### Selecting among crystals that contain rubidium a crystal with a chosen Debye temperature

The task is to find, among 11 crystals that contain rubidium, a crystal whose Debye temperature is 193 K, allowing a deviation of 10 K. We calculate the candidates one after another with PBE in VASP. The following table lists the known mean atomic mass of each crystal.

| candidate | mean atomic mass (u) |
|---|---|
| RbTaO3 (P4mm) | 63 |
| CsRbPtCl6 (F-43m) | 70 |
| Rb8SeS3 (Pm-3m) | 72 |
| Rb2CaMgF6 (Fm-3m) | 35 |
| CsRbSnCl6 (F-43m) | 61 |
| CsRbK2I2Br2 (I-4m2) | 89 |
| RbH (rock salt) | 43 |
| RbKH2 (R-3m) | 32 |
| Rb4PdPtC4 (C2/m) | 69 |
| Rb2Sn2O5 (P4/mmm) | 54 |
| RbKBr2 (P4/mmm) | 71 |

Among crystals that contain rubidium, a higher mean atomic mass has mostly gone together with a lower Debye temperature in earlier results. This helps us decide which candidate to try next.

1. The first candidate is RbKBr2, with a calculated Debye temperature of 142 K.
2. The result falls short of the target. Following the rule of thumb, we move to a lower mean atomic mass and calculate CsRbSnCl6, whose mean atomic mass is 61 u. The result is 128 K.
3. The result for CsRbSnCl6 has moved away from the target, contrary to the rule of thumb. This shows that the mean atomic mass is not the only factor that matters. Since the value is too low, the next candidate should have a lower mean atomic mass. We take RbH (43 u) and find 198 K.

With this result we have found the crystal we were looking for, and no further candidates need to be examined.